## Searching among crystals of space group Imma for a crystal with a chosen maximum zone-centre phonon frequency without LO shift

Using the unnamed code with PBEsol, the workflow calculates the maximum zone-centre phonon frequency without LO shift of 11 crystals of space group Imma one by one until it finds a value of 436.3 cm⁻¹, within 20.0 cm⁻¹.

Each candidate's mean atomic mass is already known and serves as a guide. The values are listed below.

```json
[
  {"candidate": "Ge2SnN4", "mean atomic mass (u)": 46},
  {"candidate": "InGaZnO4", "mean atomic mass (u)": 45},
  {"candidate": "SrZrO3", "mean atomic mass (u)": 45},
  {"candidate": "LuYZr2O7", "mean atomic mass (u)": 51},
  {"candidate": "WMoSi4", "mean atomic mass (u)": 65},
  {"candidate": "NbCoRu", "mean atomic mass (u)": 84},
  {"candidate": "TiAlCu", "mean atomic mass (u)": 46},
  {"candidate": "ScMnCo", "mean atomic mass (u)": 53},
  {"candidate": "Na2AlNiF7", "mean atomic mass (u)": 24},
  {"candidate": "Mg2SnO4", "mean atomic mass (u)": 33},
  {"candidate": "PtSnS4", "mean atomic mass (u)": 74}
]
```

For crystals of space group Imma, a higher mean atomic mass has mostly been found together with a lower maximum zone-centre phonon frequency without LO shift in earlier results. The search uses this to decide which candidate to calculate next. The first candidate is PtSnS4, whose maximum zone-centre phonon frequency without LO shift comes out as 339.5 cm⁻¹. With the last result too low, WMoSi4 is chosen next for its lower mean atomic mass of 65 u. Its calculation gives 443.4 cm⁻¹. At 443.4 cm⁻¹, the value for WMoSi4 satisfies the target of 436.3 cm⁻¹, so the search stops here after two runs.